Finding the strain along [0001] under uniaxial stress that gives GaN (wurtzite) a wanted elastic constant C12

We look for the strain along [0001] under uniaxial stress that brings the elastic constant C12 of GaN (wurtzite) to 135 GPa, allowing a deviation of 1 GPa. The runs are PBEsol calculations carried out in Quantum ESPRESSO 7.5. Here the available settings are -1.6, -0.8, 0, +0.8 and +1.6 %, and results exist for no others.

At -0.8 %, the first run gives a value of 132 GPa. The result falls short of the target, and one run cannot tell us which way to go. A second run at +0.8 % gives 127 GPa.

On a straight line through the last two points, the target lies at about -1.76 %. The closest setting we can use is -1.6 %, and there the result is 135 GPa. The result agrees with 135 GPa to within the tolerance, and no further runs are needed.